This search covers 9 crystals that contain oxygen. The goal is an effective electron mass of 0.362 mₑ within 0.040 mₑ, and candidates are calculated one after another using optB88-vdW in SIESTA 5.4.2. Before these calculations, all structures had been relaxed with PBE.

The table below lists the band gap of each candidate, taken from earlier calculations.

| candidate | band gap (eV) |
|---|---|
| NaYZr2O6 (Fm-3m) | 2.396 |
| Zn2SiSnO6 (R3) | 2.178 |
| Ba2ZrTiO6 (P4/mmm) | 2.195 |
| SiGe2SnO8 (Pm) | 1.188 |
| NaLiTaNbO6 (R3) | 3.130 |
| NaPb2IO6 (Fm-3m) | 2.388 |
| La2ScAlO6 (P4/mmm) | 2.990 |
| MgZnW2O8 (P2) | 2.968 |
| NaLiTa2O6 (R3) | 3.272 |

Among crystals that contain oxygen, a larger band gap has mostly gone with a larger effective electron mass in earlier results, and this guides which candidate to try next.

The calculation for NaPb2IO6, our first candidate, returns 0.854 mₑ. Too high. We move to a crystal with a smaller band gap, namely SiGe2SnO8 (1.188 eV), which gives 0.229 mₑ. The result falls short, so we pick Zn2SiSnO6, with a larger band gap of 2.178 eV. Its result is 0.243 mₑ. That is below the target, so the next candidate should have a larger band gap: Ba2ZrTiO6, whose band gap is 2.195 eV. It gives 0.631 mₑ. Result of the search: no match. The values computed so far, read against the search rule, place the required band gap between 2.178 eV and 2.195 eV. None of the candidates we have not yet tried lies in that range. The value for Zn2SiSnO6, 0.243 mₑ, was the closest.